## Lattice parameter a of SiO2 (P4_12_12) as a function of pressure

Target: lattice parameter a of SiO2 (P4_12_12) equal to 4.68 Å (tolerance 0.02 Å). Varied: pressure. Method: SevenNet-l3i5, SevenNet. Runs exist for 0, 4, 8 and 12 GPa only. Other settings are not covered.

Starting value: 5.10 Å at 0 GPa. The current value is too high. Since pressure usually shortens the lattice parameters, the next setting is 4 GPa, which gives 4.83 Å. Fitting a straight line to the last two results puts the target near 6.2 GPa. The run at 8 GPa, the closest available setting, gives 4.69 Å. The result matches 4.68 Å within the tolerance. The search ends after three runs.